### Search among crystals that contain magnesium for a target band gap

Among 12 crystals that contain magnesium, the one with a band gap of 5.5 eV, within 0.1 eV, is sought. The band gap is calculated with PBEsol in VASP 6.6.1 for one candidate at a time.

The following table lists the formation energy of every candidate, as known from earlier calculations.

```
candidate,formation energy (eV/atom)
MgSiSeC (R3m),0.18
MgHgHF3 (Cmcm),-1.85
Mg3Al2N4 (C2/c),-1.06
Mg3Zn5Te8 (Pm),-0.54
MgHgSn2As4 (I-4),-0.13
LiMgPO4 (Pnma),-2.66
Ca5Mg3C16 (Fmmm),0.26
MgHg4S5 (I-4),-0.42
Mg7HgTe8 (Pm),-0.73
Mg4TeS3 (Cm),-1.23
Mg2ZnGeS4 (P4mm),-0.93
Mg4Hg2TeSe5 (P3m1),-0.83
```

Among crystals that contain magnesium, earlier results show that the band gap is mostly smaller where the formation energy is higher. The candidates are chosen with this in mind.

The calculation of Mg4TeS3 is carried out first and gives 1.8 eV. This result is below the target, so a crystal with a lower formation energy is taken next: LiMgPO4, whose formation energy is −2.66 eV/atom. It gives 5.5 eV. The search ends here, since this crystal reaches the target of 5.5 eV within the tolerance after two runs.